What biaxial strain in the (001) plane brings the density of CoGe (C2/m) to 8.2 g/cm³, within 0.1 g/cm³? This was settled by calculations with PBEsol, using VASP. No runs can be made at settings other than -1.2, 0, +1.2 and +2.4 %.

First, a run at 0 % was made, giving 8.5 g/cm³. It is known that stretching a crystal usually lowers its density. With the current value too high, the search was therefore moved to +1.2 %, where 8.4 g/cm³ was found.

This moved toward the target but not far enough, and the next run was made further on, at +2.4 %. It gave 8.2 g/cm³. With this result the target of 8.2 g/cm³ is reached within the tolerance, and the search was ended after three runs.

A complete list of the runs is given below, in chronological order.

| strain (%) | density (g/cm³) |
|---|---|
| 0 | 8.5 |
| 1.2 | 8.4 |
| 2.4 | 8.2 |